For CdF2 (fluorite), the biaxial strain in the (111) plane giving a density of 6.086 g/cm³ (within 0.007 g/cm³) is determined by a series of PBE+D3 runs in CP2K. No settings other than 0, +0.8, +1.6 and +2.4 % were considered in the runs.

Starting at +2.4 %, a value of 6.000 g/cm³ is obtained. It is known that stretching a crystal usually lowers its density. As the current value is too low, +0.8 % is run next and gives 6.071 g/cm³. The change was in the right direction but too small. A run further on, at 0 %, gives 6.106 g/cm³. No setting meets the target. The neighbouring settings 0 % and +0.8 % give results on either side of 6.086 g/cm³, but neither lies within the tolerance. The closer of the two is +0.8 %, with 6.071 g/cm³. Linear interpolation between them reaches the target at about +0.46 %.